Runs with LDA in VASP are used to pin down the biaxial strain in the (001) plane at which the strain normal to the plane of TiSi2 (Fddd) equals -0.6 %, to within 0.1 %. Only -2, -1, +1 and +2 % are on offer as run settings.

A first calculation at -2 % comes out at 0.6 %. Because a crystal that is stretched in a plane usually gets thinner across it, and the current value is too high, +1 % is the setting to try next. It gives -0.3 %. A straight line through the last two runs reaches the target at about +2.0 %. The nearest setting available is +2 %, which gives -0.6 %. This meets the target of -0.6 % to within the tolerance, and the search ends.